We have 11 crystals of space group P4/mmm. We want one with an elastic constant C33 of 104 GPa, give or take 7 GPa. Each candidate is calculated in turn with MACE-MPA-0 in MACE.

For each candidate, earlier calculations provide the volume per atom. These values are collected below.

\begin{tabular}{lr}
\hline
candidate & volume per atom (Å³) \\
\hline
AlCo2W & 12.287 \\
Cu2AgIr & 14.008 \\
ZrCrN2 & 10.734 \\
Mg2AgPt & 17.203 \\
HfNbN2 & 11.350 \\
NaNb2FeO6 & 12.928 \\
TaNiSi2 & 13.390 \\
Fe3Co2Ni & 11.709 \\
Nb4Cu3Ir & 15.322 \\
Al3FeCo4 & 11.658 \\
TiNi2W & 13.297 \\
\hline
\end{tabular}

The trend holds within crystals of space group P4/mmm. Earlier results link a larger volume per atom to a lower elastic constant C33 in most cases. So the volume per atom guides the choice. We start with TaNiSi2. The result is 289 GPa. Too high. The next choice is Mg2AgPt, whose volume per atom is larger, at 17.203 Å³. Its result is 101 GPa. This crystal is the one sought. The search took two runs.